Which of the 10 crystals of space group Immm has a maximum zone-centre phonon frequency without LO shift of 630 cm⁻¹? A result within 10 cm⁻¹ is accepted, and the maximum zone-centre phonon frequency without LO shift is obtained for each candidate separately from PET-OMat-S calculations in UPET. For each candidate, the bulk modulus has been calculated previously. These values are collected in the table.

| candidate | bulk modulus (GPa) |
|---|---|
| Ni4RuSi10 | 156 |
| Ta3Nb2C5 | 305 |
| Ni2RuSi6 | 159 |
| Al6Co | 95 |
| Co2Cu3 | 161 |
| Hf4NbN5 | 261 |
| Hf2Ta3C5 | 277 |
| CdPb2Se3 | 48 |
| Hf2TaC3 | 257 |
| Sc2GaN3 | 194 |

Earlier results for crystals of space group Immm show that those with a higher bulk modulus mostly have a higher maximum zone-centre phonon frequency without LO shift. This is used to guide the choice of the next candidate. The first candidate is Ni2RuSi6, and its maximum zone-centre phonon frequency without LO shift is found to be 374 cm⁻¹. As the result is too low, Hf2Ta3C5 is taken next, its bulk modulus of 277 GPa being higher. The calculation gives 629 cm⁻¹. This result is within the tolerance of the target, so the search among the crystals is complete.